## Screening crystals that contain rubidium by volume per atom

The question is which of 12 crystals that contain rubidium has a volume per atom of 37.1 Å³, within 2.0 Å³. We calculate the volume per atom one candidate at a time with PBE in VASP.

Each candidate's mean atomic mass is known beforehand and is listed here.

```
candidate,structure,mean atomic mass (u)
Rb2Si,rutile,66
Rb3TaTe3,Pm-3m,117
Rb3H2,R-3c,52
Rb2AlH4,P6/mmm,29
Rb2H,P4_2/nmc,57
RbSbCl3,cubic perovskite,63
Rb2H3,P-3m1,35
Rb2Mn,antifluorite,75
RbVS3,cubic perovskite,47
RbMgH2,P6_3/mmc,28
Rb2N3Cl,P6/mmm,41
RbAs2,Cmcm,78
```

The choice is guided by earlier results for crystals that contain rubidium, where a higher mean atomic mass usually came with a larger volume per atom.

Our first run is on RbVS3, which gives 21.1 Å³. That is too low, so we move to a crystal with a higher mean atomic mass: Rb2Si, at 66 u. It gives 53.7 Å³. A linear estimate from the last two points lands at about 56 u for mean atomic mass. The closest remaining candidate is Rb2H (57 u), which gives 51.8 Å³. The result is above target, so a lower mean atomic mass is called for. Rb3H2 has 52 u and comes out at 36.9 Å³. The search ends here after four runs: Rb3H2 gives 36.9 Å³, within tolerance of the target of 37.1 Å³.